At which share of As replaced by P does the formation energy of AlInAs2 (Cm) come to −0.504 eV/atom, within 0.002 eV/atom? Calculations with r2SCAN in GPAW are used to answer this. The available settings are limited to 0, 16.7, 50, 83.3 and 100 %.

The first run, at 83.3 %, gives −0.539 eV/atom. The result lies below the target. With only one run the trend is unknown, so 50 % is tried next and gives −0.520 eV/atom. Fitting a straight line to the last two results puts the target near 22 %. The run is made at 16.7 %, the nearest available setting, giving −0.503 eV/atom. The result lies close enough to the target of −0.504 eV/atom, so no further run is needed.

The table below lists all runs described above in the order they were performed.

\begin{tabular}{lr}
\hline
share replaced (\%) & formation energy (eV/atom) \\
\hline
83.3 & -0.539 \\
50 & -0.520 \\
16.7 & -0.503 \\
\hline
\end{tabular}